Searching films with (111) faces for a target surface energy

The task is to find, among 11 films with (111) faces, one with a surface energy of 2.25 J/m², to within 0.07 J/m². Each candidate is calculated separately with PBEsol in VASP 6.6.1. The following table collects the mean nearest-neighbour distance of the candidates from earlier calculations.

```
candidate   crystal structure    film  mean nearest-neighbour distance (Å)
Ni(111)                   fcc  10.0 Å                                2.431
In2Au(111)       antifluorite   7.5 Å                                2.827
Li2Se(111)       antifluorite   6.9 Å                                2.538
LaB6(111)               Pm-3m   7.2 Å                                1.827
Au(111)                   bcc   8.4 Å                                2.717
FeNi3(111)         Cu3Au type   6.0 Å                                2.436
CuAu3(111)         Cu3Au type  11.5 Å                                2.760
Mg3Cd(111)         Cu3Au type   7.6 Å                                3.103
Cd3Ni(111)         Cu3Au type   9.5 Å                                2.745
Zr(111)                   fcc   7.7 Å                                3.067
Rh2P(111)        antifluorite  12.7 Å                                2.363
```

Earlier data on films with (111) faces show a tendency that helps here. Those with a larger mean nearest-neighbour distance mostly have a lower surface energy, and the next candidate is chosen accordingly.

First calculated is CuAu3(111), and the result is 1.09 J/m². That is too low, so the next candidate has a smaller mean nearest-neighbour distance: Ni(111), with 2.431 Å. It gives 2.28 J/m². That is within the tolerance of the target, and this crystal is the one we wanted.